Which biaxial strain in the (100) plane gives Cu2SiSe3 (Cc) a reflectance at 589 nm of 34.28 %? We accept results within 0.10 %. The calculations use VASP with PBEsol. The choice is limited to 0, +1.5, +3 and +4.5 %. A run at a setting in between is not possible.

Our first calculation is at 0 %. It yields 34.56 %.

The first run already sat at an end of the range and came out too high. So the search can only move in one direction. We try +3 % next. It gives 33.50 %.

Since the target falls between the results at 0 % and +3 %, we go to +1.5 %. There we obtain 34.32 %.

This is close enough to 34.28 %. The search ends after three runs.